The question for InCuSe2 (P-4m2) is at which biaxial strain in the (001) plane its in-plane stress reaches -0.7 GPa, within 0.1 GPa. I am answering it with r2SCAN calculations in GPAW. For this question I am limited to the settings -2, -1, +1 and +2 %, and I cannot place runs between them.

I started at -2 %, which gives -1.4 GPa. The value so far was too low. Since more stretching needs more tensile stress, I moved to -1 %, on the side this points to, and obtained -0.7 GPa. This is within the tolerance, so I stopped the search after two runs.